Which of 11 crystals of space group P-42m has a volume per atom of 34.5 Å³, within 0.8 Å³? Candidates are calculated one at a time, using PET-MAD-S 1.6 in UPET. The mean atomic mass of all candidates is already at hand:

```
candidate   mean atomic mass (u)
AlGaIn2As4                 78.25
Al5Ga2InN8                 31.33
Li6WSnS8                   37.54
Al2InBN4                   29.45
ScAlGa2N4                  33.43
Si6GeC                     31.64
In4Sb2AsP                 101.09
Si14GeSn                   36.53
B4Sb2AsP                   49.08
NaCuAg2I4                 101.23
AlGaB2As4                  52.25
```

Among crystals of space group P-42m, a higher mean atomic mass mostly goes with a larger volume per atom. Earlier results show this. The choice of candidate follows it.

First up: B4Sb2AsP, with a calculated volume per atom of 15.2 Å³. The result falls short of the target. So the search moves to a higher mean atomic mass, picking NaCuAg2I4 (101.23 u). The result is 34.8 Å³. This crystal meets the target of 34.5 Å³. The search stops.